Among 11 crystals that contain sulfur, a crystal with an effective hole mass of 1.15 mₑ, within 0.02 mₑ, is sought. Candidates are calculated one after the other with LDA in SIESTA. Before the values were calculated, the structures were relaxed with r2SCAN+D3(BJ).

Values of band gap from earlier calculations are given below for each candidate.

```
candidate   structure  band gap (eV)
Zr2Hf3SeS9         Cm            0.6
Zr2PtSnS8        C2/m            0.6
Pt2Sn3S10        C2/m            1.2
Sb4Se3S3       Pmn2_1            0.9
ZrHf2Se5S          Cm            0.4
ZrHf4S10         C2/m            0.8
ZrHfTiS6           R3            0.4
W3MoS8          P-6m2            0.9
Al4Se3S          P3m1            1.2
WMoSe2S2           Pm            0.8
Hf3Se5S          P31m            0.5
```

The selection is guided by a trend seen in earlier results for crystals that contain sulfur: where the band gap is larger, the effective hole mass is mostly larger as well.

1. A first calculation was made for W3MoS8, giving 0.69 mₑ.
2. The value is too low. The search moves to a larger band gap. For Pt2Sn3S10, with 1.2 eV, the result is 1.16 mₑ.

The result matches the target, 1.15 mₑ, and this crystal is accepted. The search is completed after two runs.